We look for the biaxial strain in the (001) plane that gives Cs2LiIrC6N6 (Fm-3m) a minimum direct gap of 6.89 eV, to within 0.01 eV, using HSE06@PBE in GPAW 26.7.0. We take structures that were relaxed beforehand with PBEsol, not with the method of these calculations. The only settings we can calculate are 0, +1.2, +2.4 and +3.6 %.

We start at 0 % and get 7.08 eV.

The value from the first run, at an end of the range, is too high. The search therefore continues on the remaining side with +1.2 %, and the result is 7.04 eV.

We continue in the same direction, to +2.4 %, since the last step falls short. Result: 6.96 eV.

The linear estimate from the last two runs points to +3.5 %. We run at +3.6 %, the closest setting we have, and get 6.89 eV.

This meets the target of 6.89 eV, so no further runs are needed.

Below, every run from this note appears in the order of execution.

<table>
<tr><th>strain (%)</th><th>minimum direct gap (eV)</th></tr>
<tr><td>0</td><td>7.08</td></tr>
<tr><td>1.2</td><td>7.04</td></tr>
<tr><td>2.4</td><td>6.96</td></tr>
<tr><td>3.6</td><td>6.89</td></tr>
</table>